## Which share of Rb replaced by Cs gives RbBr (rock salt) the lattice parameter a I want

I wanted the share of Rb replaced by Cs at which RbBr (rock salt) has a lattice parameter a of 7.03 Å, to within 0.02 Å. To find it, I ran PET-OMAD-S in UPET. Runs are possible at 0, 25, 50, 75 and 100 % and at no other settings.

I started at 0 %, which gives 6.84 Å. Since the starting setting was already an extreme one and the result was too low, I could only move in one direction. The next run, with 25 %, gives 6.95 Å. By a straight line through the two latest results the target lies at about 43 %. At 50 %, the closest available, I get 7.04 Å. That is close enough to 7.03 Å, so I ended the search here.